Among 14 films with (100) faces, a crystal with an electron affinity of 2.875 eV, within 0.100 eV, was sought. The electron affinity was calculated for one candidate at a time with RPBE in SIESTA 5.4.2. Prior to these calculations, the crystal structures were relaxed with PBEsol. The candidates and their band gaps, as obtained in earlier calculations, are as follows.

```
candidate	crystal structure	film	band gap (eV)
Mg5ZnO6(100)	C2/m	6.3 Å	3.38
TiGeO4(100)	Cmmm	9.6 Å	1.10
AlGa2SbAs2(100)	Imm2	4.1 Å	1.24
LaCuSeO(100)	P4/nmm	8.0 Å	1.55
GaInN2(100)	Pmn2_1	5.0 Å	0.74
HfSnS4(100)	P2_1	6.2 Å	1.60
Si2Ge3Sn(100)	I-4m2	4.0 Å, H-capped	1.58
NaZnSb(100)	P4/nmm	4.4 Å	0.73
HfTiO4(100)	C2/m	5.0 Å	2.72
ZrO2(100)	P4_2/nmc	9.0 Å	3.03
SiO2(100)	P2_1	4.4 Å	5.78
ZnCdHgTe3(100)	Imm2	9.0 Å	1.48
Sr2MgB2O6(100)	C2/m	3.9 Å	3.07
Al3As2P(100)	I-4m2	5.9 Å	0.28
```

Within films with (100) faces, earlier results link a larger band gap to a smaller electron affinity in most cases. The candidates were chosen on this basis.

The first candidate is Si2Ge3Sn(100), with an electron affinity of 2.981 eV.

To lower the result, a candidate with a larger band gap was selected: HfSnS4(100), with 1.60 eV. It gives 4.912 eV.

Contrary to the expected trend, the result for HfSnS4(100) is further from the target. The band gap is therefore not all that counts. Further candidates were calculated. To lower the result, a candidate with a larger band gap was selected: Mg5ZnO6(100), with 3.38 eV. It gives 1.333 eV.

The linear estimate from the last two results is a band gap of about 2.61 eV. The closest remaining candidate is HfTiO4(100), with 2.72 eV, and it yields 2.845 eV.

With this result within the tolerance, the search is complete. It required four runs.